At which strain along [010] under uniaxial stress does the minimum direct gap of ScInN2 (Cm) reach 1.75 eV, within 0.01 eV? Calculations with r2SCAN in VASP 6.6.1 answer this. All structures used here had first been relaxed with PBE. Calculations can be done at -2.25, -1.5, -0.75 and 0 % and at no other setting.

The search begins at 0 %, with a result of 1.88 eV. A value that is too high at the outermost setting leaves a single direction open. The search therefore continues with −1.5 % and obtains 1.81 eV.

The last two runs, joined by a straight line, point to about −2.79 %. At −2.25 %, the nearest setting available, the result is 1.75 eV. This agrees with 1.75 eV to within the tolerance, and the search is complete.